**Finding a chosen band gap among crystals that contain sodium**

Target: a band gap of 0.6 eV, within 0.1 eV, for one of 10 crystals that contain sodium. Calculations are done one at a time with PBEsol in Quantum ESPRESSO. The crystal structures were relaxed beforehand with PBE. Candidates with their known mean atomic mass:

```
candidate	structure	mean atomic mass (u)
NaLiPtH4	I-4m2	32.7
Na2PtC2	P-3m1	53.0
NaScF4	R-3m	24.0
NaGe	I4_1/acd	47.8
BaNaAgSnSe4	C2	87.8
Na2TaNbO6	Fm-3m	41.6
KNaNb2O6	R3m	34.4
Na2TaNbO6	R3	41.6
Cs2NaLiSiO4	P1	43.1
NaInSe	P4/mmm	72.3
```

For crystals that contain sodium, earlier results link a higher mean atomic mass with a smaller band gap in most cases. Candidates are picked with this in mind. Run 1 is KNaNb2O6. Result: 2.4 eV. Since the value is too high, a crystal with a higher mean atomic mass is chosen next. This is Na2PtC2, with 53.0 u, and it gives 0.3 eV. A straight line through the last two results puts the target at a mean atomic mass of about 50.3 u. Nearest among those left is NaGe (47.8 u), which gives 0.6 eV. That matches. Search done after three runs.